At which pressure would the minimum direct gap of AlGaIn2S6 (P-6m2) come to 0.271 eV, within 0.008 eV? We answered this with PBE runs in GPAW 26.7.0. The search was limited to the settings for which runs were possible, namely 0, 0.5, 1 and 2 GPa.

A first run at 0 GPa gave 0.190 eV. With the first run at one end of the range and its value too low, the remaining settings all lay on one side. We ran 0.5 GPa next and obtained 0.229 eV. From a straight line through the last two points, the target lay at about 1.04 GPa. The run at 1 GPa, the nearest setting, gave 0.268 eV. That result lay close enough to the target of 0.271 eV, so no further runs were made.